Calculations with PySCF at the LDA level are employed to determine the biaxial strain in the (0001) plane at which the minimum direct gap of WMoTe4 (P-3m1) equals 0.885 eV within 0.010 eV. The crystal structures used here had previously been relaxed with rev-vdW-DF2. Only the settings -0.75, 0, +0.75 and +1.5 % are accessible to the calculations, which restricts the comparison to these points.

The search begins at +0.75 %, where the result is 0.859 eV. Being too low, the value calls for a second run to find the direction, and at +1.5 % this yields 0.805 eV. The last step went the wrong way, so the next run is made on the other side, at 0 %, giving 0.916 eV. The search ended without a suitable setting. The target of 0.885 eV lies between the results for 0 % and +0.75 %, which are neighbours among the available settings, but neither falls within the tolerance. The closer of the two is +0.75 %, with 0.859 eV, and a straight line between the two results reaches the target at about +0.41 %.